Screening crystals of two elements for a chosen value of the mean nearest-neighbour distance

To find which of 11 crystals of two elements reaches a mean nearest-neighbour distance of 2.2559 Å within 0.0300 Å, the candidates are calculated one by one with PET-OMat-S in UPET 0.3.1.

Already known for all candidates, the mean atomic mass is collected in the table below.

| candidate | structure | mean atomic mass (u) |
|---|---|---|
| CaHg | CsCl type | 120 |
| V3Sn | Pm-3n | 68 |
| CdSe | zinc blende | 96 |
| InAg | WC type | 111 |
| MgPb3 | P-6m2 | 161 |
| Co2Rh | C2/m | 74 |
| Zr3N2 | R-3c | 60 |
| Nb2B | I4/mcm | 66 |
| GaSb | wurtzite | 96 |
| RhRu | R-3m | 102 |
| Na3As | Fm-3m | 36 |

As earlier results for crystals of two elements show, those with a higher mean atomic mass tend to have a larger mean nearest-neighbour distance, which serves as a guide in choosing candidates.

With CdSe as the first candidate, the result is 2.6879 Å. Since the value is too high, a crystal with a lower mean atomic mass is chosen next. This is Zr3N2, with 60 u, and it gives 2.2662 Å. This crystal is therefore the one that was sought.